Finding the biaxial strain in the (001) plane that gives Mg2Zn5CdO8 (Cm) the strain normal to the plane we want

This example shows how to search for the biaxial strain in the (001) plane that brings the strain normal to the plane of Mg2Zn5CdO8 (Cm) to -0.63 %, within 0.10 %. Each run is an r2SCAN calculation in VASP 6.6.1. You cannot pick any setting you like, though. A run can be carried out at -1, -0.5, +0.5 and +1 % only.

The first run, at -1 %, gives 1.15 %. So far the value is too high. Since a crystal that is stretched in a plane usually gets thinner across it, the next setting to try is -0.5 %, which gives 0.58 %. A linear estimate from the last two runs points to about +0.56 %. The nearest setting we can use is +0.5 %, and it gives -0.58 %. This is within the tolerance, so the search ends here.